This memo sets out a search among 10 point defects in crystals that contain calcium for a maximum gap near the Fermi level of 1.586 eV within 0.050 eV, calculating one candidate at a time with PBE in CP2K.

Values of distance to the site's neighbours from earlier calculations are available for all candidates and are given here.

```
candidate,crystal structure,defect,mean distance to neighbours (Å)
SrCaTi2O6,I-42m,16.7% Cl,2.57
Ca3SbAs,Pmm2,"5.56% La, −1% biaxial strain in the (001) plane",3.34
Sr2CaO3,P-3m1,"16.7% N, −2.4% biaxial strain in the (0001) plane",2.60
CsCaYTe3,Cmcm,"Bi-doped, cell of 36 atoms",3.25
Ca4P2O,Fmmm,"F-doped, +1.5% biaxial strain in the (110) plane, cell of 35 atoms",2.31
SrCaH4,P4/mmm,6.25% O,2.69
CaSnO3,cubic perovskite,"Sr-doped, cell of 40 atoms",2.92
Ca4Te3Se,Pm-3m,"Pb-doped, cell of 32 atoms",3.21
Ca2AsCl,P3m1,"Cu-doped, +1.5% biaxial strain in the (0001) plane, cell of 36 atoms",2.78
CaF2,I4/mmm,"Lu-doped, +1% biaxial strain in the (001) plane, cell of 24 atoms",2.29
```

For point defects in crystals that contain calcium, previous results indicate that the maximum gap near the Fermi level is mostly smaller where the distance to the site's neighbours is larger. The choice of the next candidate follows this trend.

The first calculation, for Sr-doped CaSnO3, yields 0.847 eV. The value falls short of the target. We therefore moved to Cu-doped Ca2AsCl, whose distance to the site's neighbours is smaller at 2.78 Å, and obtained 1.559 eV. This is the crystal sought, and the search ends after two runs.